# Crystals of three elements: looking for a chosen Debye temperature

Using PBEsol in VASP 6.6.1, we go through 10 crystals of three elements one by one, looking for a Debye temperature of 88.9 K within 20.0 K. We already have the volume per atom for all candidates from earlier calculations. Here they are:

```
candidate     structure  volume per atom (Å³)
Hf2CN            P4/mmm                 11.76
Mg3PCl3           Pm-3m                 19.94
Cs2Pb2O3           R-3m                 26.75
Sc2AlN3          Cmc2_1                 12.12
AlGa2As3             Cm                 22.77
Sc2Sn2O7           C2/m                 14.39
K2AuP              Cmcm                 27.34
TiOsTe     half-Heusler                 18.96
NaSrSb     half-Heusler                 36.11
Cd3PbTe4          P-43m                 37.22
```

For crystals of three elements, earlier calculations suggest that the volume per atom and the Debye temperature tend to move in opposite directions: a larger volume per atom mostly means a lower Debye temperature. That guides which candidate to try.

First up is Cs2Pb2O3, with a Debye temperature of 164.6 K.

The result is too high, so the next volume per atom should be larger. K2AuP has 27.34 Å³. It gives 174.0 K.

This time the rule of thumb did not hold: K2AuP took us further from the target. So the volume per atom is not all that matters here. The search goes on. Being too high, this points towards a larger volume per atom. The candidate NaSrSb, with a volume per atom of 36.11 Å³, gives 197.5 K.

The result for NaSrSb moved away from the target, against the rule of thumb, so the volume per atom is clearly not all that counts. We carry on with the search. Being too high, this points towards a larger volume per atom. The candidate Cd3PbTe4, with a volume per atom of 37.22 Å³, gives 91.0 K.

That fits the target of 88.9 K, so this crystal is the answer.